A search among crystals that contain nitrogen for a prescribed elastic constant C11

Calculations with SevenNet-l3i5 in SevenNet 0.13.0 are used to identify which of 13 crystals that contain nitrogen has an elastic constant C11 of 433.0 GPa, within 10.0 GPa. The candidates are treated one at a time. Earlier calculations provide the volume per atom for each candidate, as given in the following table.

<table>
<tr><th>candidate</th><th>volume per atom (Å³)</th></tr>
<tr><td>Hf3Ge3N8 (R-3m)</td><td>11.92</td></tr>
<tr><td>Al2Ga4As3N3 (P3m1)</td><td>16.89</td></tr>
<tr><td>GaBAsN (P3m1)</td><td>13.09</td></tr>
<tr><td>Ga4P3N (P-43m)</td><td>18.14</td></tr>
<tr><td>Ti3AlN4 (Pm-3m)</td><td>9.43</td></tr>
<tr><td>Cu2BrN (P-4m2)</td><td>16.87</td></tr>
<tr><td>Al2PN (P3m1)</td><td>14.69</td></tr>
<tr><td>Ti2NbCN2 (P3m1)</td><td>10.27</td></tr>
<tr><td>Na3Sc3Ga2N6 (P-6)</td><td>13.81</td></tr>
<tr><td>ZrCr3N4 (R-3m)</td><td>9.65</td></tr>
<tr><td>ScAl5N6 (R3)</td><td>11.19</td></tr>
<tr><td>HfTi4V2N7 (R3m)</td><td>9.64</td></tr>
<tr><td>Ti3NbN4 (P4/mmm)</td><td>9.98</td></tr>
</table>

Earlier results for crystals that contain nitrogen show that those with a larger volume per atom mostly have a lower elastic constant C11. This guides the choice of candidates.

A first calculation for GaBAsN yields 137.4 GPa. The result lies below the target. Moving to a smaller volume per atom, the next candidate is Ti3AlN4, at 9.43 Å³, and it gives 492.3 GPa. A straight line through the last two results puts the target at a volume per atom of about 10.04 Å³. Of those left, Ti3NbN4 comes nearest (9.98 Å³), and it gives 430.8 GPa. The result matches the target of 433.0 GPa, so this is the crystal that was looked for.